The Young's modulus of Ag (fcc) as a function of pressure

Calculations with PET-OMAD-S, run in UPET, were set up to find the pressure at which the Young's modulus of Ag (fcc) reached 125.14 GPa, give or take 1.00 GPa. Only a fixed set of settings was available for the simulations: 0, 3, 6 and 9 GPa.

The search began at 0 GPa, which gave 108.78 GPa. The first run had used the setting at one end of the range, and its value came out too low. That left only settings on one side, so the next run used 6 GPa, which gave 129.34 GPa. The results at 0 GPa and 6 GPa fell on either side of the target, so the search moved to 3 GPa, which gave 121.85 GPa. No setting hit the mark. The neighbours 3 GPa and 6 GPa bracketed 125.14 GPa, yet both missed by more than the tolerance allowed. Of the two, 3 GPa came closest, with 121.85 GPa, and a straight line through both results crossed the target near 4.3 GPa.